**Which of the crystals of space group P-6m2 that contain sulfur has the wanted density**

Search among 9 crystals of space group P-6m2 that contain sulfur for one with a density of 5.4 g/cm³, with a tolerance of 0.1 g/cm³. The density of each candidate is calculated in turn, with PET-OMAD-S in UPET 0.3.1.

Known mean atomic mass for all candidates:

```
candidate  mean atomic mass (u)
Nb4SeS3                   68.35
ZrIn2S2N2                 59.00
AuBiS2                   117.52
NaBiS2                    74.02
Lu2ZrS2N2                 76.19
RbLi2CuS2                 37.84
HfTi7S8                   48.13
BaSrZr2S6                 59.98
LuTaS2                   105.01
```

Previous data on crystals of space group P-6m2 that contain sulfur link a higher mean atomic mass to a higher density in most cases, and that steers which candidate comes next. A first calculation on Nb4SeS3 returns 7.2 g/cm³. Above target, so the next pick is RbLi2CuS2, whose mean atomic mass, 37.84 u, is lower. Result: 3.3 g/cm³. The two most recent results, joined by a straight line, point to a mean atomic mass of roughly 54.27 u. ZrIn2S2N2, with 59.00 u, is the nearest remaining candidate, and its calculation gave 5.6 g/cm³. The result lies above the target, so the search moves to a lower mean atomic mass. HfTi7S8, at 48.13 u, gives 5.5 g/cm³. Close enough to 5.4 g/cm³. This crystal is the one, found after four runs.